## Search among crystals that contain silver for a target bulk modulus

A crystal with a bulk modulus of 147 GPa, to within 5 GPa, is to be found among 16 crystals that contain silver. Each candidate is calculated in turn with MACE-MPA-0 in MACE 0.3.16. Listed below, for each candidate, is the volume per atom as obtained in earlier calculations.

```
candidate   structure  volume per atom (Å³)
CoCuAgRh           P1                13.978
Zn2AgBO4        I-42m                10.878
Al12Ag3Au       Im-3m                16.568
TlAgTe          P-6m2                31.886
Co2NiAg        P4/mmm                12.684
Rb3K3Ag2O2       Pmmm                32.867
MnCuAg2        P4/mmm                15.957
InNi2Ag        P4/mmm                14.779
La2Cu2Ag       P4/mbm                23.750
ZnAgP2HO7         P-1                12.046
Ca2Ag2SbAs       Pmm2                25.045
NaAg3Ge2S6         P1                23.854
GaAgHg2Te4      I-42m                34.572
Cs3AgGe4         Pmmn                38.387
NbAg3O4          C2/c                16.717
Ca2AlAgTe4      I-42m                38.346
```

For crystals that contain silver, earlier results indicate that the bulk modulus mostly falls as the volume per atom rises. Candidates were therefore chosen on this basis.

The calculation for the first candidate, Ca2Ag2SbAs, yields 40 GPa.

With the result too low, Zn2AgBO4 is taken next, as its volume per atom of 10.878 Å³ is smaller. It gives 145 GPa.

The target of 147 GPa is matched within the tolerance by this crystal, and the search was closed after two runs.